Screening crystals that contain calcium for a wanted Young's modulus

Which of these 12 crystals that contain calcium has a Young's modulus of 54 GPa, give or take 6 GPa? We go through them one by one, computing the Young's modulus with SevenNet-0 in SevenNet.

Here is the formation energy for each candidate, taken from earlier calculations:

```
candidate,structure,formation energy (eV/atom)
Ca3MgSe4,Pm-3m,-1.79
BaCaScNbO6,R3,-3.09
Ca3GeO,Pm-3m,-1.60
Ba4CaO5,I4/mmm,-2.58
Ba2SrCaAg4Bi4,C2/m,-0.64
SrCaRu2O6,Imm2,-1.80
CaCuSe2,P4/mmm,-0.87
Ca2TaSnO6,P4/mmm,-2.45
BaCaFeH6,F-43m,-0.51
CaMg2CdSe4,Cm,-1.21
CaAgAs,P-62m,-0.78
BaCaZr2O6,Fm-3m,-3.18
```

Earlier results for crystals that contain calcium show that a higher formation energy mostly goes with a lower Young's modulus, and we use that to pick the next candidate.

We start with BaCaFeH6, and its Young's modulus comes out as 37 GPa. Since that is too low, CaAgAs, with a lower formation energy of -0.78 eV/atom, is next. Result: 56 GPa. This is the one we wanted, and the search ends after two runs.